**Tuning the band gap of ZrSnSeS3 (P3m1) by pressure**

The aim was to find the pressure at which ZrSnSeS3 (P3m1) attained a band gap of 0.70 eV within 0.02 eV. Calculations were performed with G0W0@PBE in ABINIT. Structural relaxation had been performed beforehand with PBE+D3(BJ). Only the settings 0, 1.5, 3, 4.5 and 6 GPa were available for the calculations.

The first run, at 0 GPa, gave 1.04 eV. An extreme setting was used first, and its result was too high. This left settings on one side only. Of these, 1.5 GPa was calculated next, with a result of 0.95 eV. A linear estimate from the last two runs placed the target near 5.7 GPa. The run at 6 GPa, the closest available setting, yielded 0.70 eV. This value fell within the tolerance, so the search was concluded after three runs.